# Picking a crystal from crystals of two elements to match a set density

Question: which of these 12 crystals of two elements reaches a density of 8.1 g/cm³, within 0.4 g/cm³? I answer it by calculating candidates one by one with PBE in VASP. Below is the mean atomic mass of every candidate, known before the search.

| candidate | structure | mean atomic mass (u) |
|---|---|---|
| Zn2Cu3 | Immm | 64.3 |
| PtRu2 | Immm | 132.4 |
| WSe3 | P-42_1m | 105.2 |
| NbMo | Imma | 94.4 |
| Hf2Ni | I4/mcm | 138.6 |
| Pb5P | R32 | 177.8 |
| MoO3 | P4/nmm | 36.0 |
| SO2 | P4_12_12 | 21.4 |
| RhSn | NiAs type | 110.8 |
| PrHg2 | P6/mmm | 180.7 |
| NbAu | P4/mmm | 144.9 |
| Mg3Ag | P6_3/mmc | 45.2 |

In earlier results for crystals of two elements, the density is mostly higher when the mean atomic mass is higher. This tells me which candidate to try.

I begin with Pb5P and get a density of 10.2 g/cm³. Too high. I move to a lower mean atomic mass and choose NbAu (144.9 u), which gives 13.4 g/cm³. Contrary to the rule of thumb, NbAu brings me further from the target. I note that the mean atomic mass is not all that counts and carry on. To bring the value down I need a lower mean atomic mass, so I calculate NbMo (94.4 u) and find 9.3 g/cm³. Linear estimate: a mean atomic mass of about 79.6 u. Among the remaining crystals Zn2Cu3 is closest, with 64.3 u, and I find 8.3 g/cm³. This crystal meets the requirement, and the search ends.